## Locating a target surface energy within a set of films that contain magnesium

We sought which of 9 films that contain magnesium has a surface energy of 2.109 J/m², within 0.070 J/m², calculating the surface energy one candidate at a time with MACE-MPA-0+D3(BJ) in MACE. The mean nearest-neighbour distance of each candidate is known from earlier calculations and is listed in the following table.

```
candidate        crystal structure    film  mean nearest-neighbour distance (Å)
MgGeO3(100)                   C2/m  18.5 Å                                 1.82
Mg2Pt3O8(0001)                R-3m   9.7 Å                                 2.03
Mg3ZnO4(11-20)                R-3m   6.0 Å                                 2.02
MgGeN2(100)                 Pna2_1  13.8 Å                                 1.89
CaMgO2(10-10)                 R-3m   3.7 Å                                 2.10
Mg5CdO6(100)                  C2/m   9.2 Å                                 2.08
MgZnSe2(11-20)                P3m1   6.1 Å                                 2.45
Mg4Te3Se(11-20)               P3m1   6.8 Å                                 2.66
MgSe(001)                rock salt  16.3 Å                                 2.67
```

Earlier results for films that contain magnesium show that those with a larger mean nearest-neighbour distance mostly have a lower surface energy. This guides the choice among the candidates. A first calculation for MgSe(001) gives 0.583 J/m². Since the result falls short of the target, we moved to a smaller mean nearest-neighbour distance and calculated CaMgO2(10-10) (2.10 Å), obtaining 1.732 J/m². On a linear estimate from the two most recent results, the target corresponds to a mean nearest-neighbour distance near 1.91 Å. The closest remaining candidate is MgGeN2(100), at 1.89 Å. Its result is 2.107 J/m². This crystal is therefore the one that was looked for, and the search ends after three runs.